This section shows how the share of Sc replaced by In needed for a mean nearest-neighbour distance of 2.1916 Å in Sc5AlN6 (P2/m) can be found by calculation. We accept a deviation of 0.0020 Å and use PET-OMat-S+D3(BJ) in UPET 0.3.1. Only the settings 0, 40, 60, 80 and 100 % are available for the calculations.

We begin at 60 % and obtain 2.2028 Å. The value is above the target, but one run alone does not show which way to move. A second run at 80 % yields 2.2125 Å. A linear estimate from the last two runs places the target near 37 %. The closest setting we can use is 40 %, and there the result is 2.1971 Å. Since the last step brought us closer without reaching the target, we continue in the same direction to 0 %. The result is 2.1863 Å. At this stage we have tried the neighbouring settings 0 % and 40 %. The target of 2.1916 Å lies between their results, but neither falls within the tolerance, so the search stops here. The nearest result belongs to 0 % and equals 2.1863 Å. A linear estimate places the target at roughly 20 %.

For reference, every run from the preceding steps is collected in the following table, in the order of execution.

```
share replaced (%)	mean nearest-neighbour distance (Å)
60	2.2028
80	2.2125
40	2.1971
0	2.1863
```